## Finding the biaxial strain in the (0001) plane at which AlBSbAs (R3m) reaches a set mean nearest-neighbour distance

The task is to find the biaxial strain in the (0001) plane at which AlBSbAs (R3m) has a mean nearest-neighbour distance of 2.321 Å, within 0.001 Å. The runs use r2SCAN in GPAW. At settings other than -0.75, 0, +0.75 and +1.5 %, no runs are possible.

To begin, 0 % is tried, giving 2.325 Å. Here the value is too high. It is known that stretching a crystal usually moves its atoms apart, so -0.75 % is chosen next. The run gives 2.321 Å. This is within the tolerance, so the search ends here.